### Screening crystals of three elements for a target shear modulus

Which of 11 crystals of three elements has a shear modulus of 26 GPa, within 3 GPa? The shear modulus is calculated for one candidate at a time with PET-OMat-S in UPET.

For each candidate, the volume per atom has already been calculated. These values are as follows.

```
candidate  structure  volume per atom (Å³)
Ga3InP4        P-43m                  22.2
CoNi2Ge6        Immm                  15.3
BeHgS2           R3m                  20.1
NiRuSi4       P4/nmm                  14.3
GaNi2As       Pmn2_1                  13.7
Ga7InSb8       F-43m                  30.8
Ge5SnN8          I-4                  12.3
Co2NiMo         Pmm2                  11.9
Ti3AlRu2      P4/mmm                  15.1
MnZnBe4        F-43m                   9.6
Ta2VN3           P-6                  10.8
```

Previous calculations on crystals of three elements show that a lower shear modulus is mostly found together with a larger volume per atom. The next candidate is chosen with this in mind.

The first result, for Ta2VN3, is 149 GPa. The last value being too high, Ga3InP4 follows, with a larger volume per atom of 22.2 Å³. It returns 42 GPa. The value lies above the target. Moving to a larger volume per atom, the next choice is Ga7InSb8 (volume per atom: 30.8 Å³), with the result 27 GPa. This is the crystal that was sought, and the search ends here.